Target: in-plane stress of Zr3HfTi2N6 (Amm2) equal to 11.9 GPa, tolerance 1.0 GPa. Variable: biaxial strain in the (001) plane. Method: r2SCAN. Program: VASP. Runs are available only at the following settings: -3, -1.5, +1.5 and +3 %.

The initial calculation at +3 % yields 15.9 GPa. The current result is too high. It is known that more stretching needs more tensile stress. Accordingly, -1.5 % is chosen next. Result: -10.3 GPa. The target lies between the results at -1.5 % and +3 %. The next run is at +1.5 %, which lies between them, and gives 8.7 GPa. Between +1.5 % and +3 %, two neighbouring settings, the computed value passes through the target of 11.9 GPa. Neither run lies within the tolerance, however. The nearest value, 8.7 GPa, belongs to +1.5 %. A linear fit through both results reaches the target at about +2.2 %.